In this protocol the Sommerfeld coefficient of 15 crystals that contain vanadium is calculated one crystal after the other with PBEsol+DMFT in w2dynamics until one of them reaches 2.5 mJ/(K²·mol of atoms) within 0.2 mJ/(K²·mol of atoms). The geometries entering the calculations had been obtained earlier by relaxation with r2SCAN. DMFT describes the paramagnet at 600 K.

Values of the maximum instantaneous d-shell moment from earlier calculations are available for all candidates and are listed below.

| candidate | structure | max. instantaneous moment of a d shell (μB) |
|---|---|---|
| TiV3Co8 | P-4m2 | 2.08 |
| Zr2VC3 | P-3m1 | 1.73 |
| VO | P-62m | 2.22 |
| Ca3V2O7 | I4/mmm | 1.57 |
| TaNbVN3 | P-6 | 1.70 |
| TiVGe | P4/nmm | 1.85 |
| HfVNi4 | Pmmn | 1.87 |
| V3CN2 | Amm2 | 1.69 |
| Ta2V | I4/mmm | 1.89 |
| V7Rh | Im-3m | 1.90 |
| TaVSi | P4/nmm | 1.99 |
| TiV3Mn8 | P-4m2 | 2.03 |
| BaSr2V3O9 | P-3m1 | 1.59 |
| VIr | Cmmm | 1.84 |
| V2GaC | R-3m | 1.80 |

The choice of candidate follows a trend seen in earlier results for crystals that contain vanadium: where the maximum instantaneous d-shell moment is larger, the Sommerfeld coefficient is mostly larger as well.

The calculation for TiV3Mn8, the first candidate, yields 6.8 mJ/(K²·mol of atoms). To bring the value down toward the target, a crystal with a smaller maximum instantaneous d-shell moment is chosen next: Zr2VC3, at 1.73 μB, which gives 1.3 mJ/(K²·mol of atoms). The straight line through the last two results hits the target near 1.80 μB in maximum instantaneous d-shell moment. Of the crystals left, V2GaC is nearest, with 1.80 μB. It comes out at 1.7 mJ/(K²·mol of atoms). By a straight line through the last two results, the target lies near a maximum instantaneous d-shell moment of 1.94 μB. V7Rh comes closest among the rest (1.90 μB) and gives 3.9 mJ/(K²·mol of atoms). From the last two results on a straight line, the target lies at about 1.84 μB in maximum instantaneous d-shell moment. The run on VIr (1.84 μB) gives 2.3 mJ/(K²·mol of atoms). With this value inside the tolerance, the crystal sought has been found, and the search ends after five runs.